Which strain along [001] under uniaxial stress puts the volume per atom of RbKLa2Te4 (C2/m) at 41.114 Å³, allowing 0.010 Å³ either way? Runs with MACE-MPA-0 in MACE provide the answer. The calculations could be run only at 0, +0.5, +1 and +1.5 %.

The search begins at +1.5 %, which gives 41.287 Å³. The value stands too high at this point. Because stretching a crystal usually gives it more volume, the right move is clear. The search goes to +1 %. There it finds 41.199 Å³.

By a linear estimate, the target lies near +0.52 %. The next run uses the closest setting, +0.5 %. It returns 41.111 Å³. That is within the tolerance, so the search ends here.